Finding the pressure that gives Re3O4 (R-3m) the wanted lattice parameter c

The question addressed here is at which pressure the lattice parameter c of Re3O4 (R-3m) reaches 18.879 Å, within 0.007 Å, and calculations with MACE at the MACE-MPA-0 level are used to answer it. In practice this question can only be addressed at 0, 3, 6 and 9 GPa, since these are the only settings at which runs are possible.

A calculation at 0 GPa provides the starting value of 18.967 Å. The result so far was too high, and since pressure usually shortens the lattice parameters, the next run used 3 GPa, which gave 18.922 Å. A straight line through the last two runs reaches the target at about 5.9 GPa, and the nearest available setting, 6 GPa, gives 18.877 Å. Since this meets the target of 18.879 Å within the tolerance, the search ended here, having required three runs in all.

Taken together, these calculations are summarized below in the order in which they were made.

| pressure (GPa) | c (Å) |
|---|---|
| 0 | 18.967 |
| 3 | 18.922 |
| 6 | 18.877 |